Which of 10 crystals that contain lanthanum comes to a formation energy of -0.6134 eV/atom, within 0.0900 eV/atom? Calculations with PBEsol in VASP, made one candidate at a time, answer this. For each candidate, the mean nearest-neighbour distance was already available from earlier calculations. These values are as follows.

| candidate | structure | mean nearest-neighbour distance (Å) |
|---|---|---|
| SrLaCuBO5 | P4bm | 1.834 |
| LaCeFe2Si2 | P4mm | 2.511 |
| Ba2LaCo3O7 | Pmmm | 2.086 |
| LaPtSb | P-6m2 | 2.862 |
| La2MnSiO6 | P4/mmm | 1.981 |
| Ba2LaSbO6 | C2/m | 2.189 |
| LaCeAu2Bi2Sb2 | Pmm2 | 3.055 |
| La4B2O5 | C2/m | 1.934 |
| La2YCd3 | P-3m1 | 3.250 |
| LaLu3Y2O9 | Cm | 2.219 |

Among crystals that contain lanthanum, a larger mean nearest-neighbour distance has mostly gone with a higher formation energy in earlier results. This guided the choice of candidates.

I began with La2YCd3, which gave -0.3172 eV/atom.

With the result too high, a smaller mean nearest-neighbour distance was called for, and LaCeAu2Bi2Sb2 (3.055 Å) came next, giving -0.6880 eV/atom.

That places the crystal within the tolerance, and the search among the candidates ended there.